Objective: find the share of K replaced by Na at which the formation energy of K3Au3Sb2 (R-3m) reaches −0.4439 eV/atom, within 0.0060 eV/atom. Method: PET-MAD-S 1.6 calculations in UPET 0.3.1. Calculations can be carried out for 0, 33.3, 66.7 and 100 % only, and at no other setting.

The search starts at 33.3 %, which gives −0.4560 eV/atom. Since the result falls short of the target and a single point gives no direction, a probe at 100 % follows. It returns −0.4211 eV/atom. Drawing a straight line through the last two points puts the target near 56 %. The run at 66.7 %, the closest available setting, gives −0.4282 eV/atom. The results for the adjacent settings 33.3 % and 66.7 % enclose −0.4439 eV/atom, yet each lies outside the tolerance. The closest result belongs to 33.3 % and amounts to −0.4560 eV/atom. Joining the two results by a straight line gives an estimate of about 48 % for the target.

The following table records each run described above, in the order performed.

| share replaced (%) | formation energy (eV/atom) |
|---|---|
| 33.3 | −0.4560 |
| 100 | −0.4211 |
| 66.7 | −0.4282 |